For CsPbBr3 (cubic perovskite), the pressure is sought that gives a band gap of 2.05 eV, with a tolerance of 0.02 eV. All runs use SCAN in GPAW 26.7.0. Geometries were taken from a prior relaxation with PBE. Calculations can be carried out at the following settings only: 0, 0.5, 1 and 2 GPa.

Run 1, at 1 GPa, gives 1.86 eV. With the result below the target and only one point available, a probe at 2 GPa follows and yields 1.69 eV.

The last two runs, joined by a straight line, place the target at about -0.12 GPa. At 0 GPa, the nearest setting available, the result is 2.04 eV. That lies within the tolerance, and no further runs are needed.